This search runs through 13 crystals that contain gallium one at a time, calculating the formation energy with PBE in CP2K, until one gives −0.82 eV/atom within 0.08 eV/atom.

For each candidate, the mean atomic mass is known in advance. The table lists it.

| candidate | mean atomic mass (u) |
|---|---|
| Al2GaN3 (I-4m2) | 27.62 |
| AlGa7P8 (P3m1) | 47.68 |
| AlGa3O6 (Cm) | 33.21 |
| GaIn5SbAs5 (P3m1) | 95.02 |
| LiGa2Ge (Heusler) | 54.75 |
| Y2Ga3N5 (Immm) | 45.70 |
| Al3Ga2InSb6 (C2) | 88.81 |
| Zn2Al3GaO8 (Cm) | 29.24 |
| Ga2CoCu (Pmn2_1) | 65.48 |
| AlGa5N6 (P31m) | 38.30 |
| Ga3AsPN (P3m1) | 54.85 |
| Ga8As7P (Pm) | 69.58 |
| Ga5Sb2As3 (R3m) | 81.69 |

Earlier results for crystals that contain gallium show that those with a higher mean atomic mass mostly have a higher formation energy. This guides the choice of candidates.

1. For LiGa2Ge, the first candidate, the formation energy is −0.05 eV/atom.
2. The result exceeds the target. Next comes Zn2Al3GaO8, whose mean atomic mass is lower at 29.24 u. Result: −2.28 eV/atom.
3. Linear estimate from the last two results: a mean atomic mass of about 45.94 u. The closest remaining candidate is Y2Ga3N5, at 45.70 u. Result: −0.60 eV/atom.
4. This is too high, so the next candidate has a lower mean atomic mass: AlGa5N6, with 38.30 u. It gives −0.61 eV/atom.
5. Above target, so the next candidate is AlGa3O6, with a lower mean atomic mass of 33.21 u. It gives −2.09 eV/atom.

Outcome: no crystal found. Taken together, the results and the search rule put the expected mean atomic mass between 33.21 u and 38.30 u. None of the candidates not yet computed falls in this interval. Closest value obtained: −0.61 eV/atom, for AlGa5N6.